### Selection among crystals that contain gallium by transverse speed of sound

Among 9 crystals that contain gallium, we seek one with a transverse speed of sound of 1.4 km/s within 0.1 km/s. The transverse speed of sound is calculated for one candidate at a time with SevenNet-0 in SevenNet. The candidates and their known mean atomic mass are listed as follows.

<table>
<tr><th>candidate</th><th>structure</th><th>mean atomic mass (u)</th></tr>
<tr><td>GaAuTeSe</td><td>R3m</td><td>118.3</td></tr>
<tr><td>LuAl2GaO6</td><td>R3</td><td>39.5</td></tr>
<tr><td>AlGa4P5</td><td>Cm</td><td>46.1</td></tr>
<tr><td>AlGa2InO6</td><td>R3</td><td>37.7</td></tr>
<tr><td>Ga2In2SiO8</td><td>C2/m</td><td>40.4</td></tr>
<tr><td>Al2Ga4AsN5</td><td>P3m1</td><td>39.8</td></tr>
<tr><td>LuAlGaInO6</td><td>Cm</td><td>48.2</td></tr>
<tr><td>AlGaCdS4</td><td>P2</td><td>48.2</td></tr>
<tr><td>Ga2GeS</td><td>I-42d</td><td>61.0</td></tr>
</table>

Earlier results for crystals that contain gallium show that those with a higher mean atomic mass mostly have a lower transverse speed of sound. This tendency guides the choice of candidates. We begin with AlGa4P5, for which the transverse speed of sound comes out as 2.8 km/s. With the result too high, Ga2GeS is selected for its higher mean atomic mass (61.0 u). Its calculated value is 1.4 km/s. With this result, the desired crystal has been found after two runs in total.